# Target in-plane Young's modulus of BN (single layer): scan over share of B replaced by Al

Calculations with SevenNet-l3i5 in SevenNet were run for BN (single layer) to find the share of B replaced by Al giving an in-plane Young's modulus of 150.7 N/m, within 2.0 N/m. Only the settings 0, 33.3, 66.7 and 100 % were accessible to the calculations.

The first run, at 0 %, gave 241.4 N/m. The opening run sat at one end of the range of settings, and its result was too high. That left settings on one side only, and the run at 66.7 % that followed gave 151.0 N/m. This was close enough to the target, and we stopped the search at that point.